Dependence of the volume per atom of La2NCl3 (Ibam) on the biaxial strain in the (001) plane

This section determines the biaxial strain in the (001) plane that brings the volume per atom of La2NCl3 (Ibam) to 23.62 Å³, to within 0.03 Å³, using PBEsol as implemented in VASP. Calculations are available only at the settings -0.5, 0, +0.5 and +1 %.

Starting at +1 %, the calculation produces 23.97 Å³. It is established that stretching a crystal usually gives it more volume. Since the value so far is too high, the search moved to 0 %, where the calculation gave 23.62 Å³. The run at 0 % gives 23.62 Å³, which is close enough to 23.62 Å³. The search ends after two runs.